Using PET-MAD-S 1.6 in UPET, we look for the biaxial strain in the (10-10) plane that gives Ti (hcp) an in-plane stress of -1.333 GPa, within 0.300 GPa. Calculations are available only at the following settings: -2.4, -1.2, +1.2 and +2.4 %.

Starting at +2.4 %, we find 3.990 GPa. It helps here to recall that more stretching needs more tensile stress. The value obtained so far is too high, so the next run uses +1.2 %, on the side this indicates, and yields 1.982 GPa. Drawing a straight line through the last two results, we expect the target at about -0.8 %. The closest setting we can use is -1.2 %. It gives -1.166 GPa. The target of -1.333 GPa is thus met within the tolerance, and the search ends.

The following table summarizes the runs just described, listed in the order in which they were made.

```
strain (%)  in-plane stress (GPa)
2.4                         3.990
1.2                         1.982
-1.2                       -1.166
```